At which share of P replaced by Sb does the mean nearest-neighbour distance of GaIn3P4 (P-43m) reach 2.73 Å, give or take 0.01 Å? Calculations with PBEsol in the unnamed plane-wave code can answer that. Runs are possible at 0, 25, 50, 75 and 100 %, and at no other settings.

A first calculation at 0 % yields 2.44 Å.

The opening run sat at one end of the range of settings, and its value was too low. With only one direction left to explore, we move to 50 %, which produces 2.54 Å.

The step was in the right direction but too short, so we go on to 75 % and get 2.59 Å.

That step went the right way but not far enough, so the next run is at 100 %, further on. It gives 2.73 Å.

That is close enough, and the search ends.

The following table gathers the runs from start to finish, in the order they were made.

| share replaced (%) | mean nearest-neighbour distance (Å) |
|---|---|
| 0 | 2.44 |
| 50 | 2.54 |
| 75 | 2.59 |
| 100 | 2.73 |